### A set formation energy sought among crystals of space group Imma

Of 13 crystals of space group Imma, one was sought with a formation energy of −3.474 eV/atom, within 0.100 eV/atom. The formation energy was calculated candidate by candidate, using r2SCAN in GPAW 26.7.0.

Candidates, with their mean atomic mass already known:

```
candidate,mean atomic mass (u)
WSnSe4,103.07
ZrNbW,122.66
VRu,76.01
ZrWMo,123.67
HfPbO3,86.74
Sr2BiSb2P,109.79
AlCuIr,94.25
AgBiI4,137.41
YAlO3,32.78
ZrTaW,152.00
CaAlIn,60.63
ZrVW,108.67
TaRu,141.01
```

Among crystals of space group Imma, a higher mean atomic mass had mostly gone with a higher formation energy in earlier results. The search was steered by this.

Started with VRu, which gave −0.261 eV/atom. Since the value was too high, the next candidate needed a lower mean atomic mass. YAlO3, at 32.78 u, was run and gave −3.603 eV/atom. To bring the value up toward the target, a higher mean atomic mass was tried: CaAlIn, at 60.63 u, which gave −0.394 eV/atom. The search ended without a match. The results so far and the rule guiding the search indicated that the wanted crystal should have a mean atomic mass between 32.78 u and 60.63 u, but none of the untried candidates fell in that range. The closest result was that of YAlO3, at −3.603 eV/atom.